For BaCaTi2O6 (P4/mmm), we look for the strain along [001] under uniaxial stress that gives a density of 5.168 g/cm³ within 0.005 g/cm³. The density is calculated with PBEsol, using the unnamed code. For this question, the set of allowed settings is fixed: -2, -1, 0, +1 and +2 %.

We start at 0 %. The result is 5.140 g/cm³. At this point the result is too low. It is known that stretching a crystal usually lowers its density. Applying this, the next setting is -1 %, and the run gives 5.167 g/cm³. The value is close enough to the target of 5.168 g/cm³, so no further run is needed.